### Finding the biaxial strain in the (001) plane that gives GeTe (Pnma) a target band gap

This search looks for the biaxial strain in the (001) plane at which GeTe (Pnma) reaches a band gap of 0.293 eV, within 0.040 eV. I ran the calculations with rev-vdW-DF2 in VASP 6.6.1. Calculations can be carried out at -1, 0, +1 and +2 % and at no other setting.

The first run, at 0 %, gave 0.385 eV.

With the value too high and only one run done, I chose −1 % as a probe. It gave 0.208 eV. I found no setting that gives 0.293 eV within the tolerance. The settings −1 % and 0 % are adjacent, and their results lie on either side of the target without reaching it. Of the two, −1 % comes closest with 0.208 eV. Interpolating linearly, the target would be reached at about −0.5 %.